The task is to find a share of Hf replaced by Ta for HfB2 (P6/mmm). At that share of Hf replaced by Ta, the longitudinal speed of sound should be 7.20 km/s, within 0.01 km/s. Calculations with PBEsol in VASP 6.6.1 answer this. The settings at which a calculation may be performed are restricted to 0, 25, 50, 75 and 100 %.

The first result is 7.03 km/s. It comes from the run at 75 %.

This is too low. One run does not show which way to go. So the second run is at 25 %. It gives 7.20 km/s.

The value is close enough to the target. No further runs are needed.